## The volume per atom of crystals of space group R3m that contain oxygen and the search for a target value

Sought: a crystal among 11 crystals of space group R3m that contain oxygen with a volume per atom of 16.8 Å³, to within 0.5 Å³. Calculations use PBE+D3(BJ) in VASP 6.6.1, one candidate after another.

Each candidate comes with a known mean atomic mass:

| candidate | mean atomic mass (u) |
|---|---|
| CaMg2HgO4 | 44.16 |
| ZnSnO3 | 46.42 |
| PdSO | 51.49 |
| AlGa3Ag4Se4O4 | 65.47 |
| TaVWMoO11 | 45.84 |
| PtSO | 81.05 |
| ZnGeO3 | 37.20 |
| ZnSiO3 | 28.29 |
| AgAuI2O8 | 57.22 |
| Bi2TeSeO | 128.11 |
| ZnCdO2 | 52.45 |

Earlier results for crystals of space group R3m that contain oxygen show that those with a higher mean atomic mass mostly have a larger volume per atom, and this guides the choice. The first candidate is ZnCdO2, and its volume per atom comes out as 14.3 Å³. The result is too low. Next is AlGa3Ag4Se4O4, whose mean atomic mass is higher at 65.47 u, and it gives 16.9 Å³. It is therefore the crystal that was sought, and no further candidates need checking.